Here is how I searched 12 crystals that contain oxygen for a maximum zone-centre phonon frequency without LO shift of 798 cm⁻¹, to within 30 cm⁻¹. Each candidate was calculated separately with MACE-MPA-0+D3(BJ) in MACE 0.3.16. The mean atomic mass is already known for every candidate, and I list it below.

```
candidate          mean atomic mass (u)
ScAlBi2O6 (P-6m2)                 58.59
LaScAl2O6 (P-3m1)                 33.38
LuScO3 (C2/m)                     53.58
SrSn2PbO6 (Pmm2)                  62.82
Na3GaO3 (C2/m)                    26.67
Na2C2SN2O (Pm)                    18.26
Al2SiGeO7 (Cm)                    24.24
Si3SnO8 (P3m1)                    27.58
Al2TeO6 (Cmmm)                    30.84
MgZn3CdO5 (R3m)                   41.28
La2O3 (P-3m1)                     65.16
Sc4ZnCdO8 (F-43m)                 34.69
```

The choice was guided by earlier results on crystals that contain oxygen: those with a higher mean atomic mass mostly have a lower maximum zone-centre phonon frequency without LO shift. For MgZn3CdO5, my first calculation, I got 566 cm⁻¹. Too low. Next I took LaScAl2O6, whose mean atomic mass is lower (33.38 u), and got 799 cm⁻¹. That makes this the crystal I was after, matching 798 cm⁻¹ closely enough.